The question here is which of the 10 films that contain oxygen comes to an ionisation energy of 5.38 eV, to within 0.08 eV. Calculations are done one candidate at a time, with WC in SIESTA. Geometry relaxation was done separately with PBE, and the resulting structures were used as they stood.

The candidates and their band gaps, as obtained in earlier calculations, are as follows:

\begin{tabular}{lrrr}
\hline
candidate & crystal structure & film & band gap (eV) \\
\hline
LaNbSi2O8(100) & I-4m2 & 10.4 Å & 2.32 \\
Ba2ZnMoO6(110) & Fm-3m & 8.7 Å & 1.56 \\
AlInCu2O4(010) & C2/m & 7.7 Å & 0.29 \\
SiGeO4(010) & Pc & 21.4 Å & 2.84 \\
YAlO3(11-20) & R-3c & 10.6 Å & 4.01 \\
Sr2TiSnO6(100) & I4/m & 8.5 Å & 2.32 \\
AlGaO3(0001) & R-3 & 13.4 Å & 3.52 \\
Mg3ZnO4(11-20) & P3m1 & 6.6 Å & 2.47 \\
ZrO2(100) & P4\_2/nmc & 7.2 Å & 3.48 \\
ZrHfO4(100) & P2\_1 & 5.1 Å & 3.41 \\
\hline
\end{tabular}

The choice was guided by earlier results for films that contain oxygen: where the band gap is larger, the ionisation energy is mostly higher as well.

The first candidate is Sr2TiSnO6(100), with an ionisation energy of 5.95 eV. Too high. Moving to a smaller band gap, the search takes Ba2ZnMoO6(110), at 1.56 eV, which returns 5.30 eV. The result for Ba2ZnMoO6(110), 5.30 eV, satisfies the target, and the search ends after two runs.